For Rb4KNaAu2O2 (P4/mmm), the biaxial strain in the (001) plane is varied until the density is within 0.020 g/cm³ of 5.025 g/cm³. The runs use PBEsol+D3 in SIESTA. Results can be obtained for -4.5, -3, -1.5 and 0 %, and for no setting in between or beyond.

A first run at 0 % yields 4.884 g/cm³. The last result is too low. Given that stretching a crystal usually lowers its density, the search moves to -3 %. This setting yields 5.130 g/cm³. Fitting a straight line to the last two results puts the target near -1.7 %. The run is made at -1.5 %, the nearest available setting, giving 5.011 g/cm³. This run is within the tolerance. No further settings are tried.